Among 17 crystals that contain copper, which one has a minimum direct gap of 1.973 eV, within 0.100 eV? I find out with G0W0@PBE calculations in VASP 6.6.1, one crystal at a time. Before these calculations, I relaxed the crystal structures with a different method, PBE. Below is the mean atomic mass of all candidates, known before the search.

| candidate | structure | mean atomic mass (u) |
|---|---|---|
| TaNbCu2O6 | R3 | 49.7 |
| ScAlCu2O4 | P2/m | 32.9 |
| CuBr | zinc blende | 71.7 |
| CuAgCl2 | P3m1 | 60.6 |
| AlInCu2O4 | P-3m1 | 41.6 |
| GaCuO2 | P6_3/mmc | 41.3 |
| InCuO2 | P6_3/mmc | 52.6 |
| CuCl | zinc blende | 49.5 |
| InCu7O4 | C2/m | 52.0 |
| Li5CuSO2 | P4/mmm | 18.0 |
| Cu3AgSO | R3m | 57.8 |
| CuScO2 | R-3m | 35.1 |
| LaCuSO | P4/nmm | 62.6 |
| ScInCu2O4 | P-3m1 | 43.9 |
| NaCuCl2 | P4/mmm | 39.4 |
| CuAgCl2 | P4/mmm | 60.6 |
| ScInCu2O4 | P2/m | 43.9 |

For crystals that contain copper, a higher mean atomic mass has mostly gone with a smaller minimum direct gap in earlier results, and this guides my choice. My first calculation is for AlInCu2O4, which gives 2.401 eV. I need a lower value, so I go to a crystal with a higher mean atomic mass. For CuCl, with 49.5 u, I get 1.451 eV. This is too low, so I take a crystal with a lower mean atomic mass next: ScInCu2O4 (P-3m1), whose mean atomic mass is 43.9 u. It gives 2.001 eV. This is the crystal I was looking for, so the search ends after three runs.